### Target Debye temperature among crystals that contain caesium

We want to find, among 10 crystals that contain caesium, one with a Debye temperature of 122 K, give or take 1 K. Candidates are calculated one after another with PBEsol in VASP 6.6.1. The following table lists the candidates together with their mean atomic mass, known beforehand.

| candidate | structure | mean atomic mass (u) |
|---|---|---|
| CsHgBr3 | cubic perovskite | 114.64 |
| Cs3NaI4 | Pm-3m | 116.17 |
| CsRb2I3 | P-3m1 | 114.09 |
| Cs2TeBrCl5 | I4mm | 72.29 |
| CsRb3I4 | Pm-3m | 112.11 |
| CsBr | rock salt | 106.41 |
| CsRbHfI6 | F-43m | 128.70 |
| CsK3Br4 | Pm-3m | 71.23 |
| Cs2TeBr5Cl | I4mm | 92.04 |
| Cs2PtBr6 | Fm-3m | 104.48 |

Earlier results for crystals that contain caesium show that those with a higher mean atomic mass mostly have a lower Debye temperature, which guides the choice.

For Cs2PtBr6, the first candidate, the calculated Debye temperature is 116 K.

The result is too low. Choosing a lower mean atomic mass, we take Cs2TeBr5Cl, whose mean atomic mass is 92.04 u, and get 122 K.

This is the crystal in question, found after two runs.